This page records a search among 14 crystals of space group I-42m for an effective hole mass of 0.38 mₑ (tolerance 0.04 mₑ). Each candidate was calculated individually with LDA as implemented in GPAW. Earlier calculations provide the band gap for every candidate, as given in the following table.

| candidate | band gap (eV) |
|---|---|
| GaCu2BS4 | 0.7 |
| YScAl2O6 | 3.0 |
| ScGaCu2S4 | 1.0 |
| AlGa6InAs8 | 0.5 |
| Na4MgZn3As4 | 0.5 |
| Li2ZnSnS4 | 1.7 |
| Ga3AlAs4 | 0.8 |
| Al4GeSb2Se | 0.7 |
| In4AsP3 | 0.4 |
| MgCu2SiS4 | 1.7 |
| Li2CdSnS4 | 1.8 |
| ScAl2BiO6 | 2.7 |
| AlGa3P4 | 1.5 |
| ZnCu2SiSe4 | 0.4 |

For crystals of space group I-42m, earlier results indicate that the effective hole mass is mostly larger where the band gap is larger. The choice of candidates follows this tendency.

Starting with MgCu2SiS4, the result is 0.59 mₑ. As the result exceeds the target, the search moves to a smaller band gap. The next candidate, ScGaCu2S4 (1.0 eV), yields 1.08 mₑ. Contrary to the rule of thumb, the result for ScGaCu2S4 moved away from the target, so the band gap is evidently not the only factor. The search continues. The next candidate is In4AsP3, selected for its smaller band gap of 0.4 eV, since the previous value was too high. Its result is 0.07 mₑ. The value lies below the target. GaCu2BS4, whose band gap is larger at 0.7 eV, is therefore calculated next and gives 0.37 mₑ. Since the value is within the tolerance, this crystal is identified as the one sought, and no further candidates need to be examined.